Candidates among crystals of space group P6_3/mmc with a prescribed maximum zone-centre phonon frequency without LO shift

Which of 12 crystals of space group P6_3/mmc has a maximum zone-centre phonon frequency without LO shift of 720 cm⁻¹, within 20 cm⁻¹? Candidates were calculated one after another with rev-vdW-DF2 in CP2K.

The volume per atom of each candidate, known from earlier calculations, is listed in the following table.

| candidate | volume per atom (Å³) |
|---|---|
| Ag | 17.524 |
| GaC | 12.839 |
| TaSe2 | 22.536 |
| TaS2 | 19.160 |
| TaC | 13.005 |
| AlC | 11.572 |
| VC | 10.531 |
| WTe2 | 26.554 |
| KLiTe | 30.486 |
| NbC | 13.262 |
| TiSn | 27.350 |
| TaSn | 27.847 |

Earlier results for crystals of space group P6_3/mmc show that those with a larger volume per atom mostly have a lower maximum zone-centre phonon frequency without LO shift, and this trend guided the choice of candidates.

Starting with AlC, we obtain a maximum zone-centre phonon frequency without LO shift of 655 cm⁻¹. Next, VC was chosen for its smaller volume per atom of 10.531 Å³, since the previous value was too low. It yields 723 cm⁻¹. The search among crystals stopped here, with the sought crystal identified after two runs.